We search 11 crystals of three elements for one with a maximum zone-centre phonon frequency without LO shift of 970.2 cm⁻¹ to within 20.0 cm⁻¹, computing each candidate in turn with PET-OMat-S+D3(BJ) in UPET. The candidates and their volume per atom, as obtained in earlier calculations, are:

\begin{tabular}{lrr}
\hline
candidate & structure & volume per atom (Å³) \\
\hline
K2NiCl4 & P4/mmm & 27.80 \\
Be2BiI & P3m1 & 25.19 \\
TaInCl8 & P2 & 27.82 \\
In5BiSb4 & R3m & 35.79 \\
ZrSi5N8 & I-4 & 10.54 \\
LiMgP & half-Heusler & 17.12 \\
MgSc2Se4 & R-3m & 26.64 \\
GaCuO2 & R-3m & 11.11 \\
ZnGeN2 & R3m & 11.65 \\
Sn5Se7S3 & Cm & 24.89 \\
Sr3Se2S & P-6m2 & 29.12 \\
\hline
\end{tabular}

Earlier results for crystals of three elements show that a larger volume per atom mostly goes with a lower maximum zone-centre phonon frequency without LO shift, which guides the choice of candidates.

We start with MgSc2Se4, which gives 357.1 cm⁻¹. The value is too low. Next comes GaCuO2, with a smaller volume per atom of 11.11 Å³, giving 695.3 cm⁻¹. The result falls short of the target. We turn to ZrSi5N8, whose volume per atom is smaller at 10.54 Å³, and obtain 962.9 cm⁻¹. With the target of 970.2 cm⁻¹ met, this crystal is the one sought, found after three runs.